Using LAMMPS 22 Jul 2025 with Stillinger-Weber, we search for the strain along [0001] under uniaxial stress that gives CdHgSeS (R3m) a volume per atom of 26.211 Å³, accepting any result within 0.010 Å³ of this value. Runs are available at -1.5, -1, -0.5 and 0 % and at no other setting.

The search opens with a run at 0 %, which gives 26.365 Å³. As the current result is too high and stretching a crystal usually gives it more volume, the search continues on the side this indicates, with -0.5 %. That run gives 26.300 Å³. A linear estimate based on the two latest runs puts the target near -1.18 %. Running at -1 %, the nearest available setting, we obtain 26.239 Å³. The change moved the value toward the target without reaching it. The next run is therefore made further on, at -1.5 %, and yields 26.177 Å³. Between the neighbouring settings -1.5 % and -1 % the result passes the target of 26.211 Å³, but neither lies within the tolerance, so no setting is found. The nearest is -1 %, which gives 26.239 Å³. A linear interpolation between the two results reaches the target at roughly -1.23 %.